Pressure required for a target change in volume per atom in MgPbF6 (P4/mmm)

For MgPbF6 (P4/mmm), the pressure is sought at which the change in volume per atom equals -5.76 % to within 0.30 %. The runs are done with r2SCAN in VASP. The available settings are limited to 1.5, 3, 4.5 and 6 GPa.

A first calculation at 6 GPa yields -7.41 %.

With the extreme setting, the first result was too low. The search therefore continued on the one remaining side with 4.5 GPa, which gave -5.85 %.

This is within the tolerance. The search ends after two runs.